### Finding the share of O replaced by F for a set lattice parameter a in Li3BiO4 (P2/c)

Here, SevenNet-l3i5 calculations in SevenNet locate the share of O replaced by F that gives Li3BiO4 (P2/c) a lattice parameter a of 5.4660 Å to within 0.0090 Å. Only the settings 0, 4.17, 6.25 and 12.5 % are available for this search.

The first run, at 6.25 %, gives 5.3114 Å. The value is too low, and a single run gives no direction, so the next run uses 0 %. It yields 5.2860 Å. The value moved away from the target. A run on the other side, at 12.5 %, gives 5.4697 Å. This meets the target of 5.4660 Å within the tolerance, so no further run follows.